Among 11 crystals of space group Imm2, I look for an estimated Vickers hardness of 5.34 GPa within 0.07 GPa. Each candidate is calculated in turn with GFN1-xTB in tblite. The table gives the volume per atom of every candidate, as obtained in earlier calculations.

| candidate | volume per atom (Å³) |
|---|---|
| Al5AsP4 | 21.45 |
| Si7GeSn2 | 23.96 |
| Ga5SbAs4 | 25.01 |
| AlGa2As2P | 22.73 |
| SiC3 | 8.35 |
| Ga3AsP2 | 22.93 |
| AlIn4AsP4 | 25.54 |
| Al2In3P5 | 24.25 |
| Si3GeSn2 | 25.51 |
| GaIn4AsP4 | 25.76 |
| Al3As2P | 21.50 |

Earlier results for crystals of space group Imm2 show that those with a larger volume per atom mostly have a lower estimated Vickers hardness. I use this trend to guide the choice of the next candidate. The first candidate is SiC3, for which I obtain 31.35 GPa. The value lies above the target, so I select Al2In3P5, with a larger volume per atom of 24.25 Å³. I find 4.47 GPa. Following a straight line through the last two results, the target should lie near a volume per atom of 23.74 Å³. The closest remaining candidate, Si7GeSn2 at 23.96 Å³, gives 5.13 GPa. With the result below the target, I move to Ga3AsP2, whose volume per atom of 22.93 Å³ is smaller. The calculation gives 5.29 GPa. Ga3AsP2 reaches the target with 5.29 GPa, after four runs in total.